### Screening of crystals that contain antimony for a given Debye temperature

We sought the crystal among 12 crystals that contain antimony whose Debye temperature is 256.54 K, within 5.00 K. The Debye temperature was calculated for one candidate at a time with PBE in VASP.

Each candidate is listed below with its known mean atomic mass.

```
candidate,structure,mean atomic mass (u)
Ga2In3Sb2As3,R3m,95
Al3InSb2AsP,Pmm2,68
InBSbP,R3m,70
Fe2SbAsS2,Pc,62
Ga3InSb2As2,Amm2,90
GaIn3SbP3,R3m,79
Al3In3Sb2As3P,P31m,77
Al2Ga2SbAs3,Pm,67
Al2Ga2Sb3As,R3m,79
Nb3Sb,Pm-3n,100
Ga3SbP2,Imm2,65
Al2Ga2SbAs2P,Cm,62
```

The search is guided by a trend seen in earlier results for crystals that contain antimony. In these, a higher mean atomic mass is mostly accompanied by a lower Debye temperature.

1. The first calculation, for GaIn3SbP3, gave 270.56 K.
2. The last result exceeded the target. We therefore moved to a higher mean atomic mass and calculated Ga3InSb2As2 (90 u), obtaining 253.51 K.

It is therefore the crystal that was looked for. The search required two runs.